## Adjusting share of Cd replaced by Mg to reach a target mean nearest-neighbour distance in ZnCdO2 (P3m1)

For ZnCdO2 (P3m1), the share of Cd replaced by Mg is varied until the mean nearest-neighbour distance comes to 2.017 Å within 0.003 Å, with each run calculated by PBE in Quantum ESPRESSO. For now, the runs are limited to the settings 0, 33.3, 66.7 and 100 %.

At 0 %, the first result is 2.046 Å. Starting from an end setting gave a result that is too high. The search therefore proceeds in the one direction left open, to 33.3 %, where the result is 2.019 Å. This lies within the tolerance, so the search ends here.